# Identification of a crystal with a specified minimum direct gap among crystals that contain tin

Among 11 crystals that contain tin, one with a minimum direct gap of 1.987 eV, within 0.100 eV, is sought. The minimum direct gap is calculated for one candidate at a time at the PBEsol level with Elk 10.4.9. For every candidate, the mean atomic mass is already available and is listed below.

\begin{tabular}{lr}
\hline
candidate & mean atomic mass (u) \\
\hline
SnPbO3 (cubic perovskite) & 74.8 \\
SiSnC2 (P-4m2) & 42.7 \\
KSnP (P6\_3mc) & 62.9 \\
Ge3SnTe4 (Cm) & 105.9 \\
OsSnS (Pmn2\_1) & 113.7 \\
Na2WSnO6 (R-3) & 44.5 \\
MgSnSe2 (R-3m) & 75.2 \\
SiSn (P6\_3mc) & 73.4 \\
ScAuSn (half-Heusler) & 120.2 \\
SnSiO4 (Cmmm) & 35.1 \\
BaNaNbSnO6 (F-43m) & 46.8 \\
\hline
\end{tabular}

Among crystals that contain tin, a smaller minimum direct gap has mostly been found together with a higher mean atomic mass in earlier work. The selection is guided accordingly.

For Ge3SnTe4, chosen as the starting candidate, the minimum direct gap is found to be 0.298 eV. The value falls short of the target, so a candidate with a lower mean atomic mass is chosen. For KSnP (62.9 u), 0.929 eV is obtained. As the result is too low, SnSiO4 is calculated next, its mean atomic mass of 35.1 u being lower. It yields 2.062 eV. With this value, the target of 1.987 eV is reached, and this crystal was taken as the answer after three runs.